I am looking for the biaxial strain in the (10-10) plane at which the minimum direct gap of LuYAl2O6 (P-3m1) comes to 5.672 eV (within 0.009 eV), using HSE06@PBE in GPAW 26.7.0. Before these calculations, the structures had been relaxed with PBE. Runs are possible only at -0.8, 0, +0.8 and +1.6 %, so the answer has to come from these settings.

My first calculation was at 0 %. The result is 5.609 eV. That is too low, but from one run I cannot yet say which way the setting should change. A second run at +0.8 % gives 5.546 eV. The linear estimate from the last two runs is about −0.80 %. At −0.8 %, the nearest setting I can use, the result is 5.670 eV. This meets the target within the tolerance, so I concluded the search after three runs.